**A search among single layers for a given electron affinity**

Among 12 single layers, one with an electron affinity of 3.6 eV, within 0.1 eV, is sought. Calculations with HSE06@PBE in GPAW are run one candidate at a time. All structures come from an earlier relaxation with PBE+D3(BJ).

The table below shows the band gap for each candidate. The values come from earlier calculations.

| candidate | band gap (eV) |
|---|---|
| NaLiNb2Br12 | 2.87 |
| CaPb3I8 | 3.46 |
| HfPt2Se6 | 1.23 |
| ZrBrN | 3.14 |
| Mg2Br3Cl | 6.12 |
| ZnCdCl4 | 5.43 |
| Bi4Sb2Te9 | 1.27 |
| Au2WS4 | 1.85 |
| AlClO | 7.37 |
| Hf3TeSe5 | 1.06 |
| NbI2O | 1.64 |
| CdI2 | 3.30 |

For single layers, earlier results link the band gap and the electron affinity. A larger band gap mostly means a smaller electron affinity. The choice of candidates follows this rule.

We start with AlClO, which gives 1.5 eV. This is under the target. Next is ZrBrN, with a smaller band gap of 3.14 eV. The result is 3.9 eV. The last two results, on a straight line, put the target near 3.67 eV in band gap. The nearest remaining candidate, CaPb3I8 (3.46 eV), gives 3.3 eV. Too low. A crystal with a smaller band gap is next. CdI2 has 3.30 eV and gives 3.6 eV. This is the crystal we were looking for. No more candidates are needed.